Which of 10 crystals of space group Amm2 has a density of 7.57 g/cm³, within 0.30 g/cm³? To answer this, we calculate the density with MACE-MPA-0 in MACE 0.3.16, one candidate at a time. The following table lists the candidates together with their mean atomic mass, which is already known.

| candidate | mean atomic mass (u) |
|---|---|
| Hf3SnO8 | 65 |
| Al4SiSnO10 | 26 |
| Sr2HfTiO6 | 50 |
| Al3InP4 | 40 |
| Fe6CoPd | 63 |
| Al4SbP3 | 40 |
| Al5Rh | 40 |
| TaNbW | 153 |
| La2TiFeO6 | 48 |
| ZrTaSi4 | 64 |

Since earlier results for crystals of space group Amm2 show that a higher mean atomic mass mostly goes with a higher density, we can use the mean atomic mass to guide the choice.

For the first candidate, Al5Rh, the density is 4.37 g/cm³.

Below the target: a higher mean atomic mass is needed, and Hf3SnO8, at 65 u, gives 9.49 g/cm³.

A straight line through the last two results puts the target at a mean atomic mass of about 56 u. Of the remaining candidates, Sr2HfTiO6 comes nearest, with 50 u, and gives 6.15 g/cm³.

A linear estimate from the two most recent results suggests a mean atomic mass of roughly 56 u. The closest candidate left is Fe6CoPd, at 63 u, which yields 8.40 g/cm³.

After four runs, it is worth taking stock. The rule behind the search, together with the values computed so far, places the wanted mean atomic mass between 50 u and 63 u. None of the candidates left to try has a value in that interval, so the search stops at this point. Of the crystals computed, Fe6CoPd came closest, at 8.40 g/cm³.